**Crystals that contain ruthenium screened for a given density**

Among 11 crystals that contain ruthenium, one with a density of 8.3 g/cm³, within 0.3 g/cm³, was sought. Each candidate was calculated in turn with PET-OMat-S in UPET.

The candidates, with their mean atomic mass as already known:

```
candidate	structure	mean atomic mass (u)
NiRuSi2	Pmn2_1	53.98
IrRu5	P-6m2	116.26
PdRu4	P-3m1	102.14
AlCu2Ru	R-3m	63.79
Al2NiRu	P4/mmm	53.43
Al8CoCu2Ru	I4/mmm	41.91
LaRu2SbO6	R3	55.88
Ta2NbRu3	P4/mmm	126.34
FeRu2Si	Heusler	71.52
Ir2Ru	Amm2	161.84
Ru5Mo3	R32	99.15
```

The choice was guided by earlier results for crystals that contain ruthenium, in which a higher mean atomic mass mostly went with a higher density.

First, LaRu2SbO6 was calculated: 7.5 g/cm³. Since the value fell short of the target, AlCu2Ru, with its higher mean atomic mass of 63.79 u, was taken next, giving 8.2 g/cm³. This crystal met the target within the tolerance, so the search ended here.